One at a time, 8 crystals of space group R-3m are examined with GFN1-xTB in tblite 0.8.0 to find a crystal whose estimated Vickers hardness comes to 5.14 GPa, within 0.90 GPa.

For each candidate, the bulk modulus is already known from previous calculations:

```
candidate  bulk modulus (GPa)
SiC4                    335.2
InP                      50.5
Si5SnN8                 230.0
SiSn4                    58.3
Si3Sn                    82.0
AlP                      55.8
BP                      163.2
GaAs                     48.6
```

In crystals of space group R-3m, as earlier calculations show, a higher bulk modulus mostly coincides with a higher estimated Vickers hardness. The search takes this tendency as its guide.

Beginning with SiC4, the estimated Vickers hardness is found to be 36.82 GPa. Too high, then. Moving to a lower bulk modulus leads to SiSn4 (58.3 GPa), for which the calculation returns 1.06 GPa. Linear estimation gives a bulk modulus of about 89.9 GPa for the target. Among the candidates left, Si3Sn lies nearest at 82.0 GPa, and its result is 4.93 GPa. With this value close to 5.14 GPa, the search has found its crystal after three runs.